## Finding a wanted band gap among crystals of space group P2

Among 16 crystals of space group P2, I searched for one with a band gap of 0.859 eV, within 0.100 eV. The calculations used LDA in SIESTA 5.4.2, one candidate per run. Earlier calculations give the volume per atom of each candidate. Here they are:

| candidate | volume per atom (Å³) |
|---|---|
| AuW2SbO8 | 12.657 |
| Y2TaNbO8 | 11.741 |
| Sc2TaNbO8 | 11.210 |
| NiAuSn6Bi2 | 24.187 |
| MgZnW2O8 | 10.595 |
| GeSn3Pb4 | 35.776 |
| ZnCdMo2O8 | 11.236 |
| TiTaVSi6 | 13.284 |
| MgZnMo2O8 | 10.533 |
| ScTa2AlO8 | 10.496 |
| TiTaNbSi6 | 13.924 |
| ZnCdW2O8 | 11.316 |
| ZrHfNbMoO8 | 13.189 |
| Si10GeSn5 | 24.031 |
| TiTaWSi6 | 13.549 |
| ZrHfTiSiO8 | 11.643 |

I went by a trend seen in earlier results for crystals of space group P2. Those with a larger volume per atom mostly have a smaller band gap. The search began with TiTaVSi6. That gives 0.000 eV. That is too low. So the next candidate has a smaller volume per atom: ScTa2AlO8, at 10.496 Å³. It gives 3.559 eV. The last two results, on a straight line, reach the target at a volume per atom near 12.611 Å³. Among the candidates left, AuW2SbO8 is nearest with 12.657 Å³. It comes out at 1.112 eV. A straight line through the last two points suggests a volume per atom of about 12.880 Å³. So I took ZrHfNbMoO8, at 13.189 Å³, the closest remaining match. That gives 0.000 eV. I stopped the search after four runs without a match. We were aiming for 0.859 eV. The results and the search rule put the wanted volume per atom between 12.657 Å³ and 13.189 Å³. No candidate left untried has a volume per atom in that window. The closest was AuW2SbO8, with 1.112 eV.